## Selecting from crystals that contain tungsten by formation energy

The search covers 10 crystals that contain tungsten and looks for a formation energy of -1.01 eV/atom ± 0.04 eV/atom. Each candidate gets its own PBE+D3(BJ) calculation in GPAW. The mean atomic mass of each candidate, known beforehand, appears below.

| candidate | structure | mean atomic mass (u) |
|---|---|---|
| WSnSe2S2 | P-6m2 | 87 |
| TaWS4 | Pmma | 82 |
| TiW3Se2S6 | P3m1 | 79 |
| NbW3S8 | P-6m2 | 75 |
| WMo3Se8 | Pm | 92 |
| W2Sn2Se7S | P3m1 | 99 |
| WMo3Te4Se4 | P3m1 | 108 |
| WMoSe6 | P4cc | 94 |
| WSnSe2N2 | P4mm | 81 |
| ZrW2MoS8 | P-6m2 | 68 |

Earlier results on crystals that contain tungsten guide the selection. Where the mean atomic mass is higher, the formation energy is mostly higher as well.

The search begins with W2Sn2Se7S, whose formation energy is -0.27 eV/atom.

That is too high, so the next candidate has a lower mean atomic mass: TiW3Se2S6, at 79 u. It gives -0.93 eV/atom.

A linear estimate points to a mean atomic mass of roughly 77 u. The closest remaining candidate is NbW3S8, with 75 u. It yields -1.01 eV/atom.

This is the crystal sought. The search takes three runs in all.